# Searching crystals that contain fluorine for a target electronic permittivity

Target: an electronic permittivity of 2.32, within 0.09. Candidates: 9 crystals that contain fluorine. Method: PBEsol in Quantum ESPRESSO, one crystal per run. From earlier calculations, the minimum direct gap of each candidate is already known:

| candidate | structure | minimum direct gap (eV) |
|---|---|---|
| Ag2PtF6 | P-3m1 | 1.9 |
| Be3CdF8 | C2/m | 5.2 |
| Cd3Br4F2 | I4/mmm | 1.7 |
| Cs2SnF6 | Fm-3m | 5.7 |
| AgHF2 | R-3m | 1.4 |
| ZnHF | half-Heusler | 1.9 |
| BeCdF4 | Cmmm | 4.1 |
| K2NaAlF6 | Fm-3m | 7.0 |
| YHF2 | P4/mmm | 4.0 |

For crystals that contain fluorine, previous results indicate that the electronic permittivity mostly falls as the minimum direct gap rises: a larger minimum direct gap tends to mean a lower electronic permittivity. The choice of candidate follows this trend. First up is K2NaAlF6, with a calculated electronic permittivity of 2.02. To bring the value up toward the target, we try a smaller minimum direct gap. Cs2SnF6, at 5.7 eV, gives 2.13. The last two results, joined by a straight line, indicate a minimum direct gap of about 3.5 eV. The next candidate is therefore YHF2, whose minimum direct gap of 4.0 eV is closest, and the calculation gives 2.38. This crystal meets the target of 2.32 within the tolerance, so it is the one we were looking for, found after three runs.